Which of 14 crystals of space group P3m1 that contain phosphorus has an elastic constant C11 of 153 GPa, within 10 GPa? To answer this, candidates are calculated one after another using PET-MAD-S 1.6+D3(BJ) in UPET 0.3.1. The mean nearest-neighbour distance of each candidate is known from earlier calculations and is listed below.

```
candidate	mean nearest-neighbour distance (Å)
ZrPI	2.700
GaBPN	1.775
In6As5P	2.607
Al2BP2N	1.949
AlTlAsP	2.489
Al2BAsP2	2.216
Al6As5P	2.425
CuBiPCl	2.339
GaAlP2	2.354
AlGaInP3	2.382
PTeI	2.786
AlBPN	1.774
InBPN	1.812
Al2PN	2.015
```

Previous results show a tendency, within crystals of space group P3m1 that contain phosphorus, for a larger mean nearest-neighbour distance to go with a lower elastic constant C11. This informs the order in which candidates are examined. A first calculation, for PTeI, returns 66 GPa. The result lies below the target. The next choice, AlTlAsP, has a smaller mean nearest-neighbour distance of 2.489 Å and gives 105 GPa. Drawing a straight line through the two latest results gives a mean nearest-neighbour distance of about 2.123 Å. Al2BAsP2, with 2.216 Å, is the nearest of those remaining and gives 162 GPa. That matches the target of 153 GPa to within tolerance, so this crystal is the one sought, found after three runs.